Of 13 tantalum-doped crystals that contain carbon, one is sought whose change in volume per atom comes to -0.7 %, within 0.1 %. Each candidate is calculated in turn with SevenNet-0 in SevenNet 0.13.0. The following table lists the distance to the site's neighbours for every candidate, taken from earlier calculations.

```
candidate  crystal structure                                                              defect  mean distance to neighbours (Å)
Nb2Cr2CN                P4mm                                          Ta-doped, cell of 24 atoms                            2.196
Zr3CN2                 P-3m1                                          Ta-doped, cell of 24 atoms                            2.289
Hf2Al4C5                R-3m                                          Ta-doped, cell of 33 atoms                            2.315
TiSiC2                  P3m1                                          Ta-doped, cell of 32 atoms                            2.051
Nb2CN                  P-3m1  Ta-doped, +2% biaxial strain in the (0001) plane, cell of 36 atoms                            2.212
TiCrC2                  R-3m                                          Ta-doped, cell of 28 atoms                            2.159
SiSnC2                  P3m1                                          Ta-doped, cell of 36 atoms                            2.050
Nb5C2N3                   Cm                                          Ta-doped, cell of 30 atoms                            2.241
ZrVC2                   R-3m                                          Ta-doped, cell of 28 atoms                            2.196
Hf2CN                   C2/m                                          Ta-doped, cell of 32 atoms                            2.268
V2CN                  P4/mmm                                          Ta-doped, cell of 32 atoms                            2.131
NbWC                    P3m1                                          Ta-doped, cell of 27 atoms                            2.161
Hf4WC5                  R-3m                                          Ta-doped, cell of 30 atoms                            2.265
```

Among tantalum-doped crystals that contain carbon, a larger distance to the site's neighbours has mostly gone with a smaller change in volume per atom in earlier results, and the search uses this as a guide.

For the first candidate, Ta-doped Nb5C2N3, the change in volume per atom comes out as -0.1 %. The value is too high. With a larger distance to the site's neighbours of 2.289 Å, Ta-doped Zr3CN2 is next and gives -1.3 %. By a linear estimate, the target lies at a distance to the site's neighbours of about 2.265 Å. The next candidate is Ta-doped Hf4WC5, nearest at 2.265 Å, with a result of -0.5 %. A straight line through the last two results puts the target at a distance to the site's neighbours of about 2.271 Å. Of the crystals left, Ta-doped Hf2CN comes nearest (2.268 Å) and gives -0.7 %. This crystal meets the target of -0.7 % within the tolerance and is the one that was looked for.